Exercise: at which shear strain between [001] and [110] does the minimum direct gap of Mg2Si (antifluorite) reach 2.631 eV, within 0.020 eV? We answer this with LAK calculations in VASP. Consider only 0, +1.5, +3 and +4.5 %, since runs at any other setting are not possible here.

We begin at +1.5 % and obtain 2.758 eV. The first value lies above the target. A second run at +3 % is needed to find the direction, and it yields 2.627 eV. This lies within the tolerance, and the search ends.